Goal: find among 15 crystals with the cubic perovskite structure that contain oxygen a crystal whose elastic constant C12 is 163.7 GPa, within 5.0 GPa. Each candidate was calculated separately with r2SCAN in VASP 6.6.1.

The table below lists the mean nearest-neighbour distance of each candidate, taken from earlier calculations.

\begin{tabular}{lr}
\hline
candidate & mean nearest-neighbour distance (Å) \\
\hline
SrHfO3 & 2.2227 \\
TlBiO3 & 2.3061 \\
BaFeO3 & 2.1336 \\
BaWO3 & 2.1928 \\
SrSiO3 & 1.9829 \\
CaSnO3 & 2.1763 \\
CaMoO3 & 2.1297 \\
LaCuO3 & 2.0805 \\
SnSiO3 & 1.9911 \\
NbPbO3 & 2.1972 \\
BaRuO3 & 2.1796 \\
SiPbO3 & 2.0015 \\
BaPbO3 & 2.3375 \\
GdGaO3 & 2.0672 \\
SrFeO3 & 2.0757 \\
\hline
\end{tabular}

For crystals with the cubic perovskite structure that contain oxygen, earlier results indicated that the elastic constant C12 is mostly lower where the mean nearest-neighbour distance is larger. The choice was guided by this.

We started with BaPbO3, which gave 63.2 GPa.

This was too low, so a crystal with a smaller mean nearest-neighbour distance came next: SrFeO3, whose mean nearest-neighbour distance is 2.0757 Å. It gave 96.8 GPa.

The result fell short of the target, so we went to SrSiO3, whose mean nearest-neighbour distance of 1.9829 Å is smaller. It gave 167.2 GPa.

The result was within the tolerance, and the search ended with this crystal.